We look for a density of 8.8 g/cm³, within 0.1 g/cm³, among 12 crystals of space group Pm. One crystal is calculated at a time. The method is r2SCAN+D3(BJ), and the program is VASP. Below is the mean atomic mass of each candidate, known before the search.

| candidate | mean atomic mass (u) |
|---|---|
| WMo3Se8 | 92 |
| Mo4Te6SeS | 105 |
| W4As4IBr3 | 117 |
| Mo4Te3SeS4 | 81 |
| W3MoTe5Se3 | 127 |
| W2Mo2TeSe3S4 | 88 |
| Hf2W2SeS7 | 86 |
| ReW3Te6Se2 | 138 |
| Ag2C2SN2O | 39 |
| ReWMo2P4I4 | 99 |
| AlGa2In5Te3Se5 | 95 |
| Sb4Te2SeS3 | 92 |

The choice of candidate relies on earlier results for crystals of space group Pm. In those results, the density is mostly higher where the mean atomic mass is higher. The search starts with ReW3Te6Se2. The result is 9.2 g/cm³. The value is too high. The next crystal, W3MoTe5Se3, has a lower mean atomic mass of 127 u. The result is 8.7 g/cm³. The search is complete after two runs. This crystal meets the target.